I am looking for the biaxial strain in the (0001) plane at which the strain normal to the plane of Mg2TiGeO6 (R3) comes to −0.4 % (within 0.1 %), using rigid-ion Morse in LAMMPS. Runs are possible only at -1.6, -0.8, +0.8 and +1.6 %, so the answer has to come from these settings.

My first calculation was at −1.6 %. The result is 1.0 %. The value so far was too high. Since a crystal that is stretched in a plane usually gets thinner across it, I moved to −0.8 %, on the side this points to, and obtained 0.5 %. On a linear estimate through the last two runs, the target lies at about +0.64 %. I used +0.8 %, the nearest available, and obtained −0.5 %. Since this is within the tolerance, no further runs were needed.